I ask at which thickness of a film with (110) faces the work function of V2CN (P4/mmm) reaches 4.42 eV, within 0.02 eV, and answer it with LDA calculations in CP2K. For this question I am restricted to runs at 4.1, 6.2, 8.3 and 10.3 Å.

The run at 10.3 Å comes first and gives 4.58 eV. I began at an extreme setting, and the value came out too high. That leaves the settings on a single side, and of these I take 6.2 Å next. The result is 4.42 eV. The result falls inside the tolerance, and I stop the search at this point.